At which share of N replaced by O does the lattice parameter b of InAlN2 (Pmn2_1) reach 5.90 Å, to within 0.01 Å? Calculations with PET-MAD-S 1.6 in UPET can answer that. Here the choice is restricted: a run can be set up at 0, 6.25, 12.5 and 25 %, but nowhere else.

At 0 %, the starting point, the result is 5.86 Å.
With the first run at a limit of the range and its value too low, the remaining candidates all lie on one side. Trying 12.5 % next gives 5.90 Å.
That is within the tolerance, so the search ends after two runs.